# What share of Hf replaced by Ti brings ZrHf3TeSe7 (single layer) to the wanted lattice parameter a

At which share of Hf replaced by Ti does the lattice parameter a of ZrHf3TeSe7 (single layer) reach 3.724 Å, within 0.009 Å? Calculations with PBEsol in GPAW 26.7.0 answer this. Only the settings 0, 33.3, 66.7 and 100 % are available for the runs, so the answer has to be one of these.

We start at 66.7 %. The result is 3.591 Å.

The first result falls short of the target. A second point is needed to see the direction, so we calculate at 33.3 % and get 3.650 Å.

Since the last step helped but fell short, the next run goes further, to 0 %, and gives 3.726 Å.

So 0 % is the setting we were looking for: it gives 3.726 Å, which meets the target, and it took three runs to get there.

Every calculation mentioned above appears in the table below, listed in the order it was run.

| share replaced (%) | a (Å) |
|---|---|
| 66.7 | 3.591 |
| 33.3 | 3.650 |
| 0 | 3.726 |